# Screening of crystals that contain oxygen for a target band gap

Which of 9 crystals that contain oxygen has a band gap of 1.8 eV within 0.2 eV? To answer this, candidates were calculated one after another using r2SCAN as implemented in GPAW 26.7.0.

For reference, the values of formation energy obtained in earlier calculations are summarised below for all candidates.

```
candidate                  formation energy (eV/atom)
KNb2BiO6 (I-42m)                                -2.30
ZrHfGe2O6 (P4mm)                                -2.41
KNbO3 (Amm2)                                    -2.81
Zr3Hf3SN6O2 (Cm)                                -2.15
CrWSbO (P4/nmm)                                 -0.68
Sr2ZrSnO6 (I4/m)                                -3.06
SrZrO3 (cubic perovskite)                       -3.56
LaAgO3 (cubic perovskite)                       -1.69
SiO2 (Ama2)                                     -2.93
```

Among crystals that contain oxygen, a higher formation energy has in earlier results mostly gone with a smaller band gap. The selection of candidates was guided accordingly. The calculation for KNb2BiO6, the first candidate, gives 0.0 eV. The value lies below the target. The next candidate, SiO2, has a lower formation energy of -2.93 eV/atom and yields 6.4 eV. The last two results, connected by a straight line, point to a formation energy of around -2.48 eV/atom. Of those remaining, ZrHfGe2O6 lies nearest at -2.41 eV/atom and yields 1.7 eV. This crystal is therefore the one sought, and the search ends here.